Density of BaSrHf2O6 (P4/mmm) as a function of biaxial strain in the (001) plane

Question: at which biaxial strain in the (001) plane does the density of BaSrHf2O6 (P4/mmm) reach 7.557 g/cm³, within 0.020 g/cm³? The answer is obtained from PBE calculations in VASP 6.6.1. Calculations are available only at -2, -1, 0, +1 and +2 %.

The first run, at 0 %, gives 7.787 g/cm³. It is known that stretching a crystal usually lowers its density. As the value so far is too high, the search continued with +1 %. The result was 7.669 g/cm³.

A straight line through the last two runs reaches the target at about +1.9 %. The nearest available setting is +2 %, which gives 7.552 g/cm³. This is within the tolerance of the target, and the search ends.

Runs are tabulated below in the sequence in which they were performed.

```
strain (%)  density (g/cm³)
0                     7.787
1                     7.669
2                     7.552
```